**Target density for Mn3FeNi12 (P4/mmm): search over biaxial strain in the (001) plane**

This search targets a density of 9.10 g/cm³, within 0.01 g/cm³, for Mn3FeNi12 (P4/mmm), varying the biaxial strain in the (001) plane. All runs use LDA in VASP 6.6.1. Runs can be performed at 0, +1.5, +3 and +4.5 %, and at no other setting.

Starting at +4.5 %, the calculation returns 9.02 g/cm³. It is known that stretching a crystal usually lowers its density. As the value was too low, the search moved to +1.5 %, and the result was 9.19 g/cm³. A linear estimate based on the last two runs points to about +3.1 %, and the nearest available setting, +3 %, yields 9.10 g/cm³. This lies within the tolerance of the target value, and the search ends here.